## The share of Pt replaced by Co at which FeNiPt2 (Pmm2) reaches a given maximum atomic spin moment

To find the share of Pt replaced by Co at which FeNiPt2 (Pmm2) has a maximum atomic spin moment of 2.70 μB (within 0.03 μB), calculations were run with PBEsol using SIESTA 5.4.2. The data set contains runs for 0, 25, 50, 75 and 100 %, and for no other settings.

The search starts at 75 %, where the result is 2.60 μB.
This is too low. With one run it is not yet clear which way to go, so a second run is made at 50 %. It gives 2.71 μB.
That lies close enough to the target of 2.70 μB, so no further runs are needed.